# Worked example: which of the crystals that contain cadmium has the wanted shear modulus

Our target is a shear modulus of 14.2 GPa, with a tolerance of 0.8 GPa. The candidates are 12 crystals that contain cadmium. We compute their shear moduli one by one with AM05 in SIESTA. The table lists the formation energy of each candidate. These values come from earlier calculations.

| candidate | structure | formation energy (eV/atom) |
|---|---|---|
| Ga2CdO4 | I-4 | -1.57 |
| Cd2SeS | P-4m2 | -0.60 |
| Cd3SeS2 | Imm2 | -0.62 |
| MgCdO2 | P3m1 | -1.75 |
| ZnCdSn2O6 | R3 | -1.43 |
| Ga2CdS4 | I-4 | -0.69 |
| Zn2CdHgS4 | Cm | -0.56 |
| Zn3CdO4 | P-43m | -1.40 |
| Cd2TeSe | P3m1 | -0.39 |
| InCd2AgSe4 | I-42m | -0.44 |
| Cd2NiAuPb2 | F222 | 0.07 |
| NaCd | CsCl type | 0.02 |

Earlier results give us a guide for crystals that contain cadmium. In them, the formation energy and the shear modulus mostly move in opposite directions. So a higher formation energy points to a lower shear modulus.

We start with Ga2CdO4. The calculation gives 24.6 GPa.

That value is too high. A higher formation energy should help, so we try Ga2CdS4 (-0.69 eV/atom). The result is 22.2 GPa.

This is too high. So we choose a crystal with a higher formation energy: Cd2TeSe, with -0.39 eV/atom. It gives 13.5 GPa.

The tolerance is met. We have found the crystal after three runs.